Our goal: tune the strain along [110] under uniaxial stress until the volume per atom of KI (rock salt) comes to 42.94 Å³, to within 0.01 Å³. Each run is a PBEsol calculation done in VASP. The list of possible settings is short: -1.5, -1, -0.5 and 0 %. Nothing outside that list can be run.

First we try 0 %. The result is 43.15 Å³.

The value so far is too high. We know that stretching a crystal usually gives it more volume, so the next setting should be on the side this points to. That is −0.5 %, and it gives 43.08 Å³.

From the last two runs, a linear estimate says about −1.50 %. We go to −1.5 %, as close as we can get, and the result is 42.94 Å³.

This result is close enough to the target of 42.94 Å³, which ends the search.